Which of 13 films with (010) faces that contain sulfur has a surface energy of 0.356 J/m², within 0.030 J/m²? The surface energy is calculated with PET-MAD-S 1.6 in UPET 0.3.1, one candidate at a time.

Previous calculations provide the following mean nearest-neighbour distance for the candidates.

```json
[
  {"candidate": "TiVS2(010)", "crystal structure": "Pmc2_1", "film": "11.6 Å", "mean nearest-neighbour distance (Å)": 2.3411},
  {"candidate": "Mg5Se2S3(010)", "crystal structure": "Cm", "film": "8.2 Å", "mean nearest-neighbour distance (Å)": 2.4189},
  {"candidate": "Ge5Te4S(010)", "crystal structure": "Cm", "film": "8.3 Å", "mean nearest-neighbour distance (Å)": 2.6460},
  {"candidate": "Hg3SeS2(010)", "crystal structure": "Cm", "film": "6.3 Å", "mean nearest-neighbour distance (Å)": 2.5348},
  {"candidate": "Pt6Te5S(010)", "crystal structure": "Cm", "film": "5.8 Å", "mean nearest-neighbour distance (Å)": 2.5097},
  {"candidate": "CuAsS(010)", "crystal structure": "Pnma", "film": "5.7 Å", "mean nearest-neighbour distance (Å)": 2.2038},
  {"candidate": "Ru2SnSeS2(010)", "crystal structure": "Pc", "film": "6.0 Å", "mean nearest-neighbour distance (Å)": 2.3283},
  {"candidate": "NaBiS2(010)", "crystal structure": "Fdd2", "film": "8.7 Å", "mean nearest-neighbour distance (Å)": 2.6540},
  {"candidate": "Cd2HgSeS2(010)", "crystal structure": "Cm", "film": "8.3 Å", "mean nearest-neighbour distance (Å)": 2.5052},
  {"candidate": "Zn2SeS(010)", "crystal structure": "Pmc2_1", "film": "20.5 Å", "mean nearest-neighbour distance (Å)": 2.3561},
  {"candidate": "Na2SO4(010)", "crystal structure": "Fddd", "film": "12.2 Å", "mean nearest-neighbour distance (Å)": 1.7149},
  {"candidate": "Pt2TeSe2S(010)", "crystal structure": "Cm", "film": "5.7 Å", "mean nearest-neighbour distance (Å)": 2.4052},
  {"candidate": "RhWS2O2(010)", "crystal structure": "Cmmm", "film": "12.0 Å", "mean nearest-neighbour distance (Å)": 2.1162}
]
```

Previous results on films with (010) faces that contain sulfur indicate that the surface energy is mostly lower when the mean nearest-neighbour distance is larger. This trend directs the search.

The first candidate is NaBiS2(010). Its surface energy comes out as 0.299 J/m². The value is too low. The candidate Ge5Te4S(010) has a smaller mean nearest-neighbour distance, 2.6460 Å, and its result is 0.259 J/m². With Ge5Te4S(010), the value moved away from the target instead of toward it. The mean nearest-neighbour distance is only a rough guide. The search proceeds. Since the value is below the target, the search moves to a smaller mean nearest-neighbour distance. Hg3SeS2(010), at 2.5348 Å, yields 0.251 J/m². Contrary to the rule of thumb, Hg3SeS2(010) lies further from the target. Factors other than the mean nearest-neighbour distance play a part. The search goes on. Since the value is below the target, the search moves to a smaller mean nearest-neighbour distance. Cd2HgSeS2(010), at 2.5052 Å, yields 0.339 J/m². With this result inside the tolerance, the crystal is identified and the search is complete after four runs.